Calculations with rVV10 in the unnamed code are carried out at several settings of strain along [1-100] under uniaxial stress in order to determine where the transverse strain of Zr2Te3Se (P3m1) reaches −0.3 %, within 0.1 %. Calculations are available only at the following settings: -2.4, -1.2, +1.2 and +2.4 %.

Starting at −1.2 %, the value obtained is 0.4 %.
At this stage the result is too high. It is known that a crystal that is stretched in one direction usually shrinks across it. The search therefore moves to +2.4 %, where the calculated value is −0.7 %.
The straight line through the two latest results crosses the target at about +1.1 %. Accordingly, the next run is made at +1.2 %, the closest available setting. It gives −0.3 %.
The deviation from −0.3 % is within the tolerance. The search is therefore complete after three runs.

A complete record of the runs described above, in the order of execution, is given below.

```json
[
  {"strain (%)": -1.2, "transverse strain (%)": 0.4},
  {"strain (%)": 2.4, "transverse strain (%)": -0.7},
  {"strain (%)": 1.2, "transverse strain (%)": -0.3}
]
```